**A search over crystals that contain oxygen for a chosen band gap**

The task is to find, among 9 crystals that contain oxygen, a crystal whose band gap is 6.85 eV to within 0.20 eV. Each candidate is calculated in turn with revPBE, using PySCF. The structures entering these calculations come from an earlier relaxation with PBEsol.

We can use the mean atomic mass, which is already known for all candidates, and which the table below lists.

| candidate | structure | mean atomic mass (u) |
|---|---|---|
| Al2O3 | Cmc2_1 | 20.4 |
| HfSnO3 | cubic perovskite | 69.0 |
| SrSnO3 | cubic perovskite | 50.9 |
| KCaNbPbO6 | F-43m | 47.5 |
| SiO2 | P4_12_12 | 20.0 |
| LaCuSeO | P4/nmm | 74.4 |
| Ba2HgTeO6 | Fm-3m | 69.9 |
| ZnCuO2 | P3m1 | 40.2 |
| TiO2 | P3_221 | 26.6 |

Among crystals that contain oxygen, earlier results show that the band gap is mostly smaller when the mean atomic mass is higher, which gives us a sensible order in which to test the candidates.

We start with LaCuSeO, whose band gap comes out as 1.76 eV. That falls short of the target, so we move to TiO2, which has a lower mean atomic mass of 26.6 u. The calculation gives 3.41 eV. Since we are below the target, the next candidate should have a lower mean atomic mass. We choose SiO2, whose mean atomic mass is 20.0 u, and get 6.97 eV. This is the crystal we wanted, found after three runs.